# Dependence of the volume per atom of HfSe2 (CdI2 type) on biaxial strain in the (0001) plane

At which biaxial strain in the (0001) plane does the volume per atom of HfSe2 (CdI2 type) come to 24.352 Å³, within 0.070 Å³? This is determined from CHGNet 0.3.0+D3(BJ) calculations carried out in the chgnet package. Only the settings -3, -1.5, 0, +1.5 and +3 % are accessible to the calculations.

The first run, at 0 %, gives 23.881 Å³. The current value is too low. It is known that stretching a crystal usually gives it more volume. The search therefore moves to +3 %, which yields 24.752 Å³. A straight line through the last two runs reaches the target at about +1.6 %. The nearest available setting, +1.5 %, gives 24.317 Å³. The target, 24.352 Å³, is thus reached within the tolerance after three runs.